The strain normal to the plane of CaBHO3 (P2_1/c) should come to 1.3 %, within 0.3 %. The question is which biaxial strain in the (001) plane achieves this, and MACE-MPA-0 calculations in MACE 0.3.16 settle it. Runs were possible at a fixed set of values, namely -2, -1, +1 and +2 %.

A first run at −2 % returns 2.6 %. So far the value is too high. Physics tells us that a crystal that is stretched in a plane usually gets thinner across it. That points the search toward +1 %. The run there gives −1.4 %.

A straight line through the last two runs reaches the target at about −1.0 %. The nearest available setting is −1 %, which gives 1.3 %. This meets the target closely enough, and the search ends.